This page records a search for the biaxial strain in the (0001) plane that gives ZrW3Se4S4 (P-6m2) a volume per atom of 19.790 Å³, within 0.070 Å³. All runs were made with PBE+D3(BJ) in VASP 6.6.1. Runs can be performed at the following settings only: -2.4, -1.2, 0, +1.2 and +2.4 %.

The first run is made at 0 %, and 19.419 Å³ is obtained.

It is known that stretching a crystal usually gives it more volume. With the current value too low, the search was therefore moved to +1.2 %, which gave 19.783 Å³.

The result lies close enough to the target, and no further runs are needed. In total, two runs were made.